This protocol describes a search for the biaxial strain in the (001) plane at which the mean nearest-neighbour distance of K4Ag2BiAs (Amm2) equals 3.0413 Å within 0.0020 Å. All runs use PET-MAD-S 1.6+D3(BJ) in UPET. No settings other than -1.5, 0, +1.5 and +3 % can be used for a run.

We start at 0 % and obtain 3.0113 Å. Known from physics: stretching a crystal usually moves its atoms apart. With the current value too low, the search moves to +3 % and obtains 3.0404 Å. With 3.0404 Å at +3 %, the target of 3.0413 Å is reached. In total, two runs were needed.